Dependence of the density of TiAl (P4/mmm) on pressure

The aim is to find the pressure for which TiAl (P4/mmm) has a density of 4.02 g/cm³, to within 0.01 g/cm³. Calculations with PBE, carried out in GPAW 26.7.0, serve this purpose. The set of permitted settings comprises 0, 1.5, 3 and 6 GPa and nothing beyond these.

At 0 GPa, the first run produces a value of 3.83 g/cm³. The result so far is too low. The relation that pressure raises the density determines the side on which the search continues, and the calculation at 1.5 GPa yields 3.88 g/cm³.

A straight line through the last two runs reaches the target at about 5.7 GPa. The nearest available setting is 6 GPa, which gives 4.02 g/cm³. This agrees with the target within the tolerance, so no further calculation is required.